# InHgAsS3 (Cc): control of the minimum direct gap by variation of the biaxial strain in the (001) plane

The question addressed here is which biaxial strain in the (001) plane yields a minimum direct gap of 0.911 eV for InHgAsS3 (Cc), within 0.006 eV. It is answered by PBE calculations in CP2K. Runs are possible at -0.75, 0, +0.75 and +1.5 % only, and no other settings were considered.

Starting at 0 %, the calculation yields 0.865 eV.

This value is too low. Since a single run does not show in which direction the setting must be changed, a second calculation is performed at -0.75 %, which gives 0.812 eV.

Assuming a linear dependence between the last two points, the target would be reached at about +0.65 %. At +0.75 %, the nearest setting available, 0.912 eV is obtained.

This is within the tolerance of the target, 0.911 eV, and the search was ended after three runs.